### Which of the crystals with the rock-salt structure comes closest to the wanted lattice parameter a

Among 14 crystals with the rock-salt structure, one is sought whose lattice parameter a equals 5.559 Å to within 0.070 Å. Candidates are calculated one by one with LDA in ABINIT 10.8.3. The candidates and their known mean atomic masses are listed here.

```
candidate  mean atomic mass (u)
CdO                          64
YbP                         102
LiCl                         21
GdP                          94
TmSb                        145
NdSb                        133
HfN                          96
YSb                         105
TbSe                        119
YTe                         108
YS                           60
LaS                          85
LaTe                        133
PbTe                        167
```

Earlier results for crystals with the rock-salt structure show that those with a higher mean atomic mass mostly have a larger lattice parameter a. This guides the choice.

For the first candidate, NdSb, the calculated lattice parameter a is 6.230 Å. The value lies above the target. Next comes GdP, which has a lower mean atomic mass, namely 94 u, and gives 5.554 Å. This crystal fulfils the condition. The search ends after two runs.